At which thickness of a film with (100) faces does the electron affinity of GaInAg2Se4 (I-4) come to 4.84 eV, within 0.02 eV? We answer this with PBE+D3 runs in GPAW 26.7.0. The structures come from an earlier relaxation with r2SCAN, a different method from the one used here. We can run the calculations only at 6, 9, 12 and 15 Å.

First run at 15 Å: 5.14 eV. At the extreme setting tried first, the value is too high, so only one direction is open. The next run takes 12 Å and returns 5.03 eV. The value moves toward the target but does not reach it, so we go further to 9 Å: 4.85 eV. This is within the tolerance, so the search stops here.